Here is the search for a mean nearest-neighbour distance of 2.47 Å, within 0.03 Å, among 11 crystals of space group P3m1. The mean nearest-neighbour distance was calculated for one candidate at a time, with SevenNet-0 in SevenNet. For guidance, the table below gives the known mean atomic mass of each candidate.

```
candidate,mean atomic mass (u)
Mn3Ni2PtSb3,93.6
SiGeSn2,84.5
GaAl3N4,25.8
Zr3Mn8Al,61.7
Hg3TeSeS,140.1
Be3HgSe2S2,56.2
GaBN2,27.1
ScBi3O6,76.8
AlCoCu,49.8
Mg3HgS4,50.2
Zn2HgSeS2,79.1
```

Earlier results for crystals of space group P3m1 show that those with a higher mean atomic mass mostly have a larger mean nearest-neighbour distance, and I used that to guide the choice.

The search began with SiGeSn2, giving 2.54 Å. With the result too high, I turned to Zn2HgSeS2, which has a lower mean atomic mass (79.1 u), and obtained 2.44 Å. So this is the crystal in question, and the search ended after two runs.